This search runs through 10 crystals of space group Cmmm, one calculation at a time, until one has a volume per atom of 12.8 Å³, within 0.2 Å³. All calculations use PBEsol in VASP. The mean atomic mass needs no new calculation, since it is known for every candidate. Here it is.

| candidate | mean atomic mass (u) |
|---|---|
| ZrV3N4 | 37.51 |
| Pd2Ir | 135.02 |
| La3AlFe2O9 | 46.63 |
| VCdO3 | 42.27 |
| Ti2Nb2CN3 | 41.95 |
| SrCd2O3 | 60.07 |
| NiIr | 125.46 |
| NaMnF4 | 25.65 |
| FeIr2Sn3 | 132.74 |
| NaLiTa2O6 | 48.78 |

In earlier results for crystals of space group Cmmm, the mean atomic mass and the volume per atom have mostly risen together, so that a higher mean atomic mass meant a larger volume per atom. The search follows this trend.

First in line is VCdO3, with a result of 16.0 Å³. This is too high, so the next candidate should have a lower mean atomic mass: NaMnF4, with 25.65 u. It gives 12.8 Å³. With 12.8 Å³, NaMnF4 meets the target of 12.8 Å³. The search took two runs.